**Search over share of As replaced by Sb for a target Debye temperature of CdSiAs2 (I-42d)**

The question addressed is at which share of As replaced by Sb the Debye temperature of CdSiAs2 (I-42d) reaches 210.59 K, within 3.00 K. This is answered by SevenNet-l3i5 calculations in SevenNet. The choice of setting is confined to 0, 25, 50, 75 and 100 %, as runs cannot be performed anywhere else.

A first run was made at 100 %, giving 169.54 K. Since the first run, at an extreme setting, gave a value that was too low, the settings on one side only are left. The next run is made with 50 %, giving 191.75 K. A straight line through the last two runs reaches the target at about 8 %. The nearest available setting, 0 %, was run next and gave 231.05 K. Drawing a straight line through the last two results gives about 26 % for the target. At 25 %, the nearest setting available, 211.00 K was found. As the target is reached within the tolerance, the search is stopped. Four runs were made in all.